Among 14 crystals of space group P-4m2, a crystal with a band gap of 0.66 eV, within 0.09 eV, is sought. Each band gap comes from an LDA calculation in Elk 10.4.9, done one candidate after another. The crystal structures had been relaxed with PBEsol before these calculations. Below, the known mean atomic mass is given for each candidate.

```json
[
  {"candidate": "In2AsP", "mean atomic mass (u)": 84},
  {"candidate": "HfSiC2", "mean atomic mass (u)": 58},
  {"candidate": "Zn2TeS", "mean atomic mass (u)": 73},
  {"candidate": "HfTiO4", "mean atomic mass (u)": 48},
  {"candidate": "BeSnS2", "mean atomic mass (u)": 48},
  {"candidate": "Al2SbP", "mean atomic mass (u)": 52},
  {"candidate": "RbCaInP2", "mean atomic mass (u)": 60},
  {"candidate": "ZrHfPd2Sn2", "mean atomic mass (u)": 120},
  {"candidate": "AlBP2", "mean atomic mass (u)": 25},
  {"candidate": "Si3Pb", "mean atomic mass (u)": 73},
  {"candidate": "Ge3Pb", "mean atomic mass (u)": 106},
  {"candidate": "AlBAs2", "mean atomic mass (u)": 47},
  {"candidate": "AlBN2", "mean atomic mass (u)": 16},
  {"candidate": "HgCdSe2", "mean atomic mass (u)": 118}
]
```

Earlier results for crystals of space group P-4m2 show that those with a higher mean atomic mass mostly have a smaller band gap, and this guides the choice.

First, AlBN2 is calculated, giving 2.97 eV.

Ge3Pb follows, as its mean atomic mass of 106 u is higher and the last result was too high. The result is 0.00 eV.

From a linear estimate through the last two results, the target lies near a mean atomic mass of 86 u. The closest remaining candidate is In2AsP, at 84 u, giving 0.00 eV.

Since the result is too low, RbCaInP2 is chosen for its lower mean atomic mass (60 u). It gives 0.68 eV.

This matches the target of 0.66 eV within the tolerance, and after four runs the crystal sought has been found.